# Selection from crystals that contain titanium by formation energy

This search looked among 13 crystals that contain titanium for one with a formation energy of -0.93 eV/atom, within 0.10 eV/atom, calculating one candidate after another with LDA in Quantum ESPRESSO.

The table below lists the volume per atom of each candidate, taken from earlier calculations.

```
candidate      structure  volume per atom (Å³)
Ti3MoSi8            Amm2                  13.5
TiPtGe      half-Heusler                  16.9
TiTaNbMo3           Cmm2                  15.7
TiVCo2Si2         P2_1/m                  11.8
Sr3Ti2SnO9         P-3m1                  12.0
TiAlNi2          Heusler                  12.0
La2ScTi             Pmm2                  25.0
TiTaSi2Ge2          F222                  14.5
TiTaWMo             Cmm2                  15.6
TiTaCrC            P-3m1                  12.4
TiTaGe2             Pmmm                  15.4
ZrTiO4              Pmmn                  10.1
TiAlIrRu           F-43m                  13.4
```

Previous results for crystals that contain titanium indicated that the formation energy mostly rose with the volume per atom, those with a larger volume per atom having a higher formation energy. The search followed this.

The first candidate was TiTaSi2Ge2, with a formation energy of -0.49 eV/atom. This was too high, so a crystal with a smaller volume per atom came next: TiAlIrRu, whose volume per atom was 13.4 Å³. It gave -0.98 eV/atom. This was the crystal that was sought, and the search stopped after two runs.